Task: find the biaxial strain in the (001) plane at which the volume per atom of BaSnF4 (P4/nmm) reaches 17.414 Å³ within 0.020 Å³, using PBE+D3(BJ) calculations in GPAW. Runs can be made at -2.4, -1.6, -0.8 and 0 % only.

A first run at -1.6 % yields 17.294 Å³. Because stretching a crystal usually gives it more volume, a value that is too low calls for 0 %. Result: 17.505 Å³. The last two runs, joined by a straight line, point to about -0.69 %. At -0.8 %, the closest available, the result is 17.403 Å³. This lies within the tolerance. Done after three runs.